Which thickness of a film with (110) faces gives LiCdAs (half-Heusler) a minimum direct gap of 0.998 eV, within 0.030 eV? Each run is a PBE calculation in VASP. The available settings are 4.5, 6.7, 8.9 and 11.2 Å, and no runs can be made at other values.

Run 1 at 6.7 Å yields 0.545 eV. This is too low, but one point gives no direction. Trying 11.2 Å, which gives 0.385 eV.

The step went the wrong way, so the next run is at 4.5 Å. Result: 1.002 eV. This is within the tolerance, so the search ends.

The table gives every run in the order it was carried out.

\begin{tabular}{lr}
\hline
thickness (Å) & minimum direct gap (eV) \\
\hline
6.7 & 0.545 \\
11.2 & 0.385 \\
4.5 & 1.002 \\
\hline
\end{tabular}